The strain along [001] under uniaxial stress required for Mg2SiGeN4 (Pc) to have a volume per atom of 11.372 Å³, within a tolerance of 0.008 Å³, is found through a series of PBE calculations in VASP 6.6.1. Runs can be carried out at -1.5, -0.75, 0, +0.75 and +1.5 %, and at no other setting.

A first calculation at 0 % yields 11.431 Å³. The value obtained so far is too high. Since stretching a crystal usually gives it more volume, the next run uses −1.5 %, which gives 11.349 Å³. A straight line through the last two runs reaches the target at about −1.08 %. The nearest available setting is −0.75 %, which gives 11.390 Å³. No setting in the available range achieves the target of 11.372 Å³ within the tolerance. The results for −1.5 % and −0.75 %, which are neighbours, lie on either side of it. The nearer of the two is −0.75 %, at 11.390 Å³, and a straight line through both results crosses the target at approximately −1.08 %.

In the order in which they were performed, the runs are as follows.

```
strain (%),volume per atom (Å³)
0,11.431
-1.5,11.349
-0.75,11.390
```